Among 9 crystals of space group P4/nmm that contain bismuth, a crystal with a density of states near the Fermi level of 0.23 states/eV per atom, within 0.02 states/eV per atom, is sought. Each density of states near the Fermi level comes from a PBEsol calculation in FLEUR, done one candidate after another. Below, the known mean atomic mass is given for each candidate.

| candidate | mean atomic mass (u) |
|---|---|
| InBi | 161.9 |
| Bi | 209.0 |
| CaMnBi2 | 128.2 |
| MnCdBi2 | 146.3 |
| LiMgBi | 80.1 |
| SmBiTe | 162.3 |
| InBiTeO | 116.8 |
| LiCdBi | 109.4 |
| NbSiBi | 110.0 |

For crystals of space group P4/nmm that contain bismuth, earlier results indicate that the density of states near the Fermi level is mostly higher where the mean atomic mass is higher, which informs the choice of candidate.

Starting with LiCdBi, the density of states near the Fermi level comes out as 0.35 states/eV per atom. LiMgBi follows, as its mean atomic mass of 80.1 u is lower and the last result was too high. The result is 0.22 states/eV per atom. That value lies within the tolerance, and the search among crystals ends here after two runs.